Question: at which share of Ti replaced by Sn does the maximum zone-centre vibration frequency of BaSr2Ti3O9 (P-3m1) reach 811.9 cm⁻¹, within 3.0 cm⁻¹? I answer it with rigid-ion Morse calculations in LAMMPS. The settings available to me are 0, 33.3, 66.7 and 100 %, and no others.

At 100 % the first run gives 828.9 cm⁻¹.

The first run already sat at an end of the available settings and gave a value that is too high. Only one direction is left to try. I took 33.3 %, which gives 807.2 cm⁻¹.

With the target between the values at 33.3 % and 100 %, I pick 66.7 % between them. It gives 820.3 cm⁻¹.

I end the search without a match. 811.9 cm⁻¹ lies between the results for 33.3 % and 66.7 %, which are neighbours, yet both miss by more than the tolerance. 33.3 % comes nearest with 807.2 cm⁻¹. Interpolating linearly between them, I would expect 811.9 cm⁻¹ at about 45 %.